## Search over biaxial strain in the (0001) plane for the band gap of SnSeS (P6_3mc)

SnSeS (P6_3mc): the biaxial strain in the (0001) plane that gives a band gap of 0.317 eV within 0.010 eV is sought. Each run uses rev-vdW-DF2 in Quantum ESPRESSO 7.5. We can compute at 0, +1, +2 and +3 %, and at no setting in between.

Run 1: 0 %, result 0.556 eV. Run one sat at the edge of the available settings and came out too high. With one side left to search, +2 % is next. Result: 0.416 eV. A straight line through the last two runs reaches the target near +3.4 %. Nearest available setting +3 % gives 0.324 eV. This is within tolerance of the target, so the search ends.

Below is each run from this entry, listed in the order it was made.

<table>
<tr><th>strain (%)</th><th>band gap (eV)</th></tr>
<tr><td>0</td><td>0.556</td></tr>
<tr><td>2</td><td>0.416</td></tr>
<tr><td>3</td><td>0.324</td></tr>
</table>